**Crystals of space group R3m screened for minimum direct gap**

Which of 14 crystals of space group R3m has a minimum direct gap of 1.693 eV, within 0.090 eV? The minimum direct gap is calculated with rSCAN in VASP 6.6.1, one candidate at a time. Before the property calculations, each structure was relaxed with PBEsol.

The mean atomic mass of each candidate is already known and listed below.

\begin{tabular}{lr}
\hline
candidate & mean atomic mass (u) \\
\hline
Al4GaSbAs4 & 59.91 \\
GaAlSb2 & 85.06 \\
Si7SnC8 & 25.71 \\
Mg2Zn2CdSe5 & 68.66 \\
TiSi6C7 & 21.46 \\
Cs2GeI3Cl3 & 91.72 \\
Mg2SeS & 39.91 \\
Al3Ga4Sb7 & 86.58 \\
GeSn4Te4Se & 113.68 \\
HgZnTe2 & 130.29 \\
Cs2ZrI3Cl3 & 93.79 \\
Mg2Zn2CdO5 & 37.18 \\
MgZn4Se2S3 & 53.99 \\
YSc2Ga2N5 & 38.83 \\
\hline
\end{tabular}

Within crystals of space group R3m, earlier results link a higher mean atomic mass to a smaller minimum direct gap in most cases. Candidates are chosen with this in mind. We start with GaAlSb2: 0.648 eV. Since the value is below the target, the next candidate has a lower mean atomic mass: MgZn4Se2S3 at 53.99 u, giving 2.285 eV. Linear estimate from the last two results: a mean atomic mass of about 65.23 u. Nearest remaining candidate: Mg2Zn2CdSe5 (68.66 u). Result: 1.642 eV. This crystal meets the target of 1.693 eV, and the search stops here.